Finding a crystal with a wanted mean nearest-neighbour distance among crystals of space group P4_32_12

The aim is to find, among 13 crystals of space group P4_32_12, one with a mean nearest-neighbour distance of 3.24 Å (tolerance 0.07 Å). Each candidate is calculated in turn with PBEsol in GPAW. Known values of the mean atomic mass for the candidates:

| candidate | mean atomic mass (u) |
|---|---|
| Ba3Sn2 | 130 |
| CdP2 | 58 |
| Sn | 119 |
| Ba3Pb2 | 165 |
| Ba3Ge2 | 111 |
| TeO2 | 53 |
| SiO2 | 20 |
| C | 12 |
| Ba3Si2 | 94 |
| Ge | 73 |
| HgP2 | 88 |
| GeO2 | 35 |
| ZnP2 | 42 |

Among crystals of space group P4_32_12, a higher mean atomic mass has mostly gone with a larger mean nearest-neighbour distance in earlier results. The choice follows this.

Starting with Ba3Pb2, the mean nearest-neighbour distance comes out as 3.37 Å. Above the target, hence Sn next, whose mean atomic mass of 119 u is lower. Result: 2.86 Å. Since the value is too low, we pick Ba3Sn2 with its higher mean atomic mass (130 u) and obtain 3.29 Å. The result is within tolerance, so this is the crystal sought, and the search ends after three runs.